# Search among crystals that contain cobalt for a given band gap

Problem: which of 8 crystals that contain cobalt has a band gap of 0.9 eV, within 0.1 eV? The band gap is calculated with PBE+U in SIESTA 5.4.2, one candidate at a time. Before these calculations, the structures were relaxed with PBEsol. Known in advance for every candidate: the mean atomic mass.

| candidate | structure | mean atomic mass (u) |
|---|---|---|
| La2FeCoO6 | P-1 | 49 |
| NaCoO2 | R-3m | 28 |
| MgCoO2 | Pmn2_1 | 29 |
| LiCoO2 | P6_3mc | 24 |
| Mg3CoF8 | Cmmm | 24 |
| MgZnCo4O8 | F-43m | 32 |
| AlCoO3 | R-3 | 27 |
| CoO | R3m | 37 |

Within crystals that contain cobalt, earlier results show that candidates with a higher mean atomic mass mostly have a smaller band gap. The next candidate is chosen accordingly. For LiCoO2, the first candidate, the calculated band gap is 2.2 eV. The value is above the target. The next candidate, MgZnCo4O8, has a higher mean atomic mass of 32 u and yields 1.9 eV. The last result is too high, so the next candidate has a higher mean atomic mass: CoO, with 37 u. It gives 0.9 eV. This crystal meets the target 0.9 eV within the tolerance, so it is the one sought. The search ends after three runs.